Finding the biaxial strain in its plane that gives CrCoS2Br2 (single layer) a chosen mean nearest-neighbour distance

Task: find the biaxial strain in its plane that brings the mean nearest-neighbour distance of CrCoS2Br2 (single layer) to 2.3070 Å. The result may deviate by 0.0010 Å. We compute with PBEsol in VASP. The search is limited to the settings -1.6, -0.8, 0, +0.8 and +1.6 %.

First run: at 0 %, the value is 2.3206 Å. The value so far is too high. We know that stretching a crystal usually moves its atoms apart. The next setting is therefore -1.6 %. It gives 2.3072 Å. The target of 2.3070 Å is met within the tolerance. The search stops here.